Screening crystals that contain zinc for a target Debye temperature

Among 10 crystals that contain zinc, one with a Debye temperature of 353.2 K (tolerance 7.0 K) is sought. Candidates are calculated one after the other with PBEsol in Quantum ESPRESSO 7.5.

The table below gives the mean nearest-neighbour distance of the candidates, as obtained in earlier calculations.

| candidate | structure | mean nearest-neighbour distance (Å) |
|---|---|---|
| MgZn2CdO4 | I-42m | 1.996 |
| ZnS | zinc blende | 2.317 |
| Zn2GeO4 | I-42d | 1.822 |
| Zn2Cd2SeS3 | P3m1 | 2.418 |
| MgZnCdTe3 | P3m1 | 2.717 |
| MgZn2O3 | I-4m2 | 1.970 |
| Zn3TeSeS | P3m1 | 2.408 |
| CaZn2P2 | P-3m1 | 2.501 |
| SrZn5 | P6/mmm | 2.691 |
| ZnAlAsSe | R3m | 2.428 |

Among crystals that contain zinc, a larger mean nearest-neighbour distance has mostly gone together with a lower Debye temperature in earlier results. The search uses this as a guide.

The search begins with Zn2GeO4. Its calculated Debye temperature is 387.8 K.

To bring the value down, we go to a larger mean nearest-neighbour distance. The candidate MgZn2O3, at 1.970 Å, gives 432.6 K.

The step to MgZn2O3 increased the distance to the target. Clearly the mean nearest-neighbour distance does not account for everything, so we continue. To bring the value down, we go to a larger mean nearest-neighbour distance. The candidate ZnS, at 2.317 Å, gives 356.0 K.

This is within the tolerance: ZnS has a value of 356.0 K.